## A worked search: the band gap of crystals that contain indium

Which of 12 crystals that contain indium had a band gap of 0.37 eV, within 0.06 eV? To find out, we calculated the band gap of one candidate at a time, using WC in GPAW. The structures used here came from an earlier relaxation with PBEsol.

Before starting, we collected the known mean atomic mass of each candidate in a table.

```
candidate,structure,mean atomic mass (u)
Al3InAs3P,Cm,56.4
AlGa2InAs4,I-42m,72.6
In2AsP,P3m1,83.9
InAlN2,I-42d,42.5
In3SbAsP,Cm,95.4
AlInAs2,P3m1,72.9
BaIn4,I4/mmm,119.3
Zn2Al3InO8,R-3m,32.5
Al2GaIn3Sb6,P-4m2,99.9
AlIn2Sb3,I-4m2,103.7
CsInTe3,P2_1/c,126.1
GaInO3,R32,46.5
```

We used a trend seen in earlier results for crystals that contain indium: those with a higher mean atomic mass mostly had a smaller band gap. This guided which candidate we picked. The first candidate was BaIn4, and its band gap came out as 0.00 eV. The result was below the target. We therefore picked AlIn2Sb3, with a lower mean atomic mass of 103.7 u, and got 0.22 eV. From a linear estimate through the last two points, the target lay near a mean atomic mass of 93.1 u. The nearest candidate left was In3SbAsP, with 95.4 u. Its result was 0.00 eV. The calculation for In3SbAsP moved away from the target. This went against the rule of thumb, so the mean atomic mass did not tell the whole story. The search continued. Since the value was too low, the next candidate needed a lower mean atomic mass. We took In2AsP (83.9 u), which gave 0.00 eV. We were below the target. Following the rule of thumb, we tried AlGa2InAs4, whose mean atomic mass of 72.6 u is lower. The result was 0.46 eV. A straight line through the last two results put the target at a mean atomic mass of about 74.8 u. Of the candidates left, AlInAs2 came nearest (72.9 u), and it gave 0.40 eV. This crystal met the target of 0.37 eV within the tolerance, so we stopped.